The question is which of 14 crystals of space group P3m1 has a minimum direct gap of 3.37 eV, within 0.08 eV. Candidates were calculated one after another with AM05 using SIESTA 5.4.2.

For all candidates, the mean atomic mass is known in advance, as listed below.

```
candidate    mean atomic mass (u)
ZnCdSe2                     83.93
NaBiTeSe                   109.64
ZnCdPbSe3                  103.65
ZnCd3Te2Se2                101.97
Al3As2P                     43.63
Zn6Se5S                     68.27
ZnSiN2                      30.37
YGaN2                       46.66
Zn2CdS3                     56.56
MgZnSe2                     61.91
NaAsTeSe                    76.12
GaBN2                       27.14
AlGaInAs3                   72.72
Cd2SeS                      83.96
```

In the search, use was made of the tendency, seen in earlier results for crystals of space group P3m1, of a higher mean atomic mass to go mostly with a smaller minimum direct gap.

1. The first candidate is Cd2SeS, whose minimum direct gap was calculated as 0.87 eV.
2. This result is too low, so a candidate with a lower mean atomic mass was taken next: GaBN2, with a mean atomic mass of 27.14 u. It gave 3.40 eV.

With this, the sought crystal was found after two runs in total.